The aim here is to find the pressure that gives HfTi2Si3 (Cmmm) a lattice parameter c of 11.323 Å, within 0.008 Å. I ran the calculations with PBEsol in VASP 6.6.1. Runs can be done at 0, 4, 8 and 12 GPa and at no other setting.

The first run, at 0 GPa, gave 11.375 Å. The value so far is too high. Since pressure usually shortens the lattice parameters, I moved to 8 GPa, which gave 11.259 Å. A linear estimate from the last two runs points to about 3.6 GPa. I used 4 GPa, the closest available setting, and it gave 11.320 Å. Since this lies within the tolerance, no further runs were needed. The search took three runs in total.